I looked for the biaxial strain in the (0001) plane at which NaScO2 (R-3m) has a mean nearest-neighbour distance of 2.187 Å, allowing 0.002 Å either way, using PBEsol in CP2K. Only the settings -1, 0, +1 and +2 % can be run, and no values in between.

The calculation at 0 %, the first of the series, gave 2.199 Å.
With the result too high, I relied on the fact that stretching a crystal usually moves its atoms apart. That points towards -1 %, which gave 2.188 Å.
As this is within the tolerance, no further runs were needed. The search took two runs in total.